To find the biaxial strain in the (0001) plane for which the in-plane stress of SiC (wurtzite) is -4.7 GPa (within 0.9 GPa), I ran a series of LDA calculations in SIESTA. Only -1.5, -0.75, +0.75 and +1.5 % can be used as settings.

A first run at -1.5 % results in -9.9 GPa. The value so far is too low. Since more stretching needs more tensile stress, I moved to -0.75 %, which gave -4.8 GPa. This is within the tolerance of the target, so I stopped the search here.